Finding the strain along [0001] under uniaxial stress that gives AlAgS2 (P3m1) a target volume per atom

We search for the strain along [0001] under uniaxial stress that brings the volume per atom of AlAgS2 (P3m1) to 18.361 Å³ ± 0.010 Å³. All runs use r2SCAN in VASP 6.6.1. The choice of setting is limited to -0.75, 0, +0.75 and +1.5 %.

A first calculation at 0 % yields 18.291 Å³.

The value so far is too low. Since stretching a crystal usually gives it more volume, the next setting is +0.75 %. It gives 18.360 Å³.

That is close enough to 18.361 Å³. No further runs are needed.